## Biaxial strain in the (0001) plane as a handle on the Fermi velocity of Ti2CN (R-3m)

Using AM05 in VASP, we vary the biaxial strain in the (0001) plane for Ti2CN (R-3m) until its Fermi velocity comes to 6.14 ×10⁵ m/s, within 0.01 ×10⁵ m/s. The crystal structures were relaxed beforehand with LDA. Keep in mind that runs can be done only at 0, +0.75, +1.5 and +2.25 %.

The first run, at 0 %, gives 6.20 ×10⁵ m/s. Starting from an extreme setting gave a value that is too high. That leaves settings on one side only, and the next run, with +0.75 %, gives 6.14 ×10⁵ m/s. That is close enough to the target of 6.14 ×10⁵ m/s, and the search stops.